# Which of the crystals of space group P6_3/mmc reaches the wanted bulk modulus

We search 10 crystals of space group P6_3/mmc for a bulk modulus of 131.8 GPa within 5.0 GPa, running PET-OMAD-S in UPET for one candidate after another.

For each candidate, the mean nearest-neighbour distance is already known from previous calculations:

| candidate | mean nearest-neighbour distance (Å) |
|---|---|
| KZnSb | 2.96 |
| AlAgO2 | 1.96 |
| KZnAs | 2.79 |
| Ti3SiC2 | 2.19 |
| Mg3Pt2 | 2.65 |
| InAgO2 | 2.09 |
| KHgAs | 2.94 |
| ZrBeSi | 2.36 |
| KZnP | 2.70 |
| Ti3SiGe2 | 2.54 |

Earlier results for crystals of space group P6_3/mmc show that those with a larger mean nearest-neighbour distance mostly have a lower bulk modulus. This guides the choice of the next candidate. First, Mg3Pt2 is calculated, giving a bulk modulus of 77.5 GPa. The result is below the target. We move to a smaller mean nearest-neighbour distance and try ZrBeSi (2.36 Å), which gives 132.0 GPa. This crystal meets the target of 131.8 GPa within tolerance, so the search stops.